Tuning the product of resistivity and mean free path of TiCu (P4/nmm) by pressure

We search for the pressure that brings the product of resistivity and mean free path of TiCu (P4/nmm) to 10.69 ×10⁻¹⁶ Ω m² within 0.03 ×10⁻¹⁶ Ω m², using r2SCAN in the unnamed plane-wave code. Runs are available at 0, 1.5, 3, 4.5 and 6 GPa and at no other setting.

The first run, at 0 GPa, gives 11.22 ×10⁻¹⁶ Ω m². With the first run at an end setting already too high, the search continues in the one direction left open. It tries 3 GPa and obtains 10.98 ×10⁻¹⁶ Ω m².

Drawing a straight line through the last two results places the target near 6.6 GPa. We take 6 GPa, the nearest setting we can use, and obtain 10.69 ×10⁻¹⁶ Ω m². This is within the tolerance, so the search ends.

We collect all runs in the following table, in the order in which they are made.

| pressure (GPa) | resistivity × mean free path (×10⁻¹⁶ Ω m²) |
|---|---|
| 0 | 11.22 |
| 3 | 10.98 |
| 6 | 10.69 |